At what share of Sb replaced by P does the volume per atom of Al5Sb4As (Cm) come to 26.856 Å³, within a tolerance of 0.600 Å³? Calculations with AM05 in VASP are used to find out. Calculations for this entry are available only at 0, 37.5, 62.5, 75 and 100 %.

At 75 %, the starting point, the calculation yields 22.587 Å³.
The value is too low so far, and with a single data point the direction is not yet known. The second run, at 62.5 %, comes out at 23.437 Å³.
Taking a straight line through the previous two runs, the target falls at about 12 %, and the closest setting that can be used, 0 %, produces 28.154 Å³.
The results at 0 % and 62.5 % enclose the target. The run at 37.5 %, which lies between them, comes out at 25.185 Å³.
The search ends without a setting inside the tolerance. The target of 26.856 Å³ lies between the results for 0 % and 37.5 %, which are neighbours among the available settings, but both miss it. The closest is 0 %, with 28.154 Å³. Interpolating linearly between them places the target at roughly 16 %.

The following table gathers all of these runs in the order in which they were carried out.

```
share replaced (%)  volume per atom (Å³)
75                                22.587
62.5                              23.437
0                                 28.154
37.5                              25.185
```